Among 12 crystals of space group P4/mmm, a crystal with a density of 5.670 g/cm³, within 0.400 g/cm³, is sought. Candidates are calculated one after another with PBEsol, using GPAW. Values of mean atomic mass, already available for each candidate, are as follows.

| candidate | mean atomic mass (u) |
|---|---|
| ZrHfSn2O6 | 60.3 |
| BaZrSeO2 | 67.9 |
| LaZnPt2 | 148.6 |
| SrCaF4 | 33.9 |
| TaCu2Rh | 102.7 |
| Sr2ScTaO6 | 49.7 |
| Na4BN2Cl | 20.8 |
| LiCdAu6 | 162.6 |
| Cu2AuSn | 110.7 |
| Sc5InN6 | 35.3 |
| RbMg2TlF6 | 45.2 |
| Ti3Ag5 | 85.4 |

The choice of the next candidate is guided by earlier results for crystals of space group P4/mmm, in which a higher mean atomic mass is mostly accompanied by a higher density.

1. The search starts with TaCu2Rh, for which the calculation gives 12.528 g/cm³.
2. Since the value exceeds the target, the next candidate should have a lower mean atomic mass. The calculation for SrCaF4, whose mean atomic mass is 33.9 u, gives 3.855 g/cm³.
3. A straight line through the last two results puts the target at a mean atomic mass of about 48.3 u. Of the remaining candidates, Sr2ScTaO6 comes closest (49.7 u), and it gives 6.256 g/cm³.
4. A linear estimate through the last two points indicates a mean atomic mass of about 45.8 u for the target. The remaining candidate nearest to this is RbMg2TlF6, at 45.2 u, which gives 5.577 g/cm³.

This lies within the tolerance, and the crystal is accordingly the one being looked for.